The goal is to find, among 11 crystals of space group Pmm2, a crystal whose density of states near the Fermi level is 0.42 states/eV per atom to within 0.03 states/eV per atom. The density of states near the Fermi level was computed with PBEsol in SIESTA 5.4.2, candidate by candidate. From earlier calculations we already know the volume per atom of every candidate:

```
candidate  volume per atom (Å³)
TaNbPtRu5                14.468
Cu3Ag3Sn2                16.134
GaBiAsP                  27.712
InSbAsP                  22.730
Ni3Cu3Sn2                13.174
GaSbAsP                  26.436
Co3NiPdPt                12.071
HfTiSiGe                 16.543
AlGa3As3N                19.442
Ni3Ag3Sn2                15.256
GeSn2Pb                  33.857
```

Among crystals of space group Pmm2, the earlier data show volume per atom and density of states near the Fermi level mostly moving in opposite directions: a larger volume per atom usually means a lower density of states near the Fermi level. The choice of candidates follows that. Co3NiPdPt comes first, at 1.18 states/eV per atom. Too high. Moving to a larger volume per atom, the next candidate is GaBiAsP (27.712 Å³), which gives 0.28 states/eV per atom. A straight-line fit to the last two points suggests a volume per atom of about 25.279 Å³. That makes GaSbAsP (26.436 Å³) the best remaining pick, and it comes out at 0.44 states/eV per atom. This crystal fits 0.42 states/eV per atom, which means the search is over after three runs.